The search covers 10 crystals that contain nitrogen for a Young's modulus of 301 GPa ± 10 GPa. Each candidate is calculated separately with GFN1-xTB in tblite. The candidates and their volumes per atom, from earlier calculations:

| candidate | volume per atom (Å³) |
|---|---|
| Hf2Ti5N7 (Immm) | 9.51 |
| B3As2N (Cmc2_1) | 10.36 |
| In7P6N (Imm2) | 25.16 |
| Al4As2PN (P-42m) | 18.88 |
| Si5SnN8 (I-4) | 10.91 |
| Ti3CN2 (C2/c) | 9.42 |
| AlB4AsN4 (Cm) | 12.45 |
| Al3Ga3P5N (Pmm2) | 20.33 |
| Al6GaAs6N (Cm) | 20.13 |
| B6P5N (P31m) | 10.78 |

The choice is guided by earlier results for crystals that contain nitrogen: where the volume per atom is larger, the Young's modulus is mostly lower.

The first candidate is Si5SnN8, with a Young's modulus of 194 GPa. The value is too low. Ti3CN2, whose volume per atom is smaller at 9.42 Å³, gives 305 GPa. The target is met within the tolerance, and this crystal ends the search.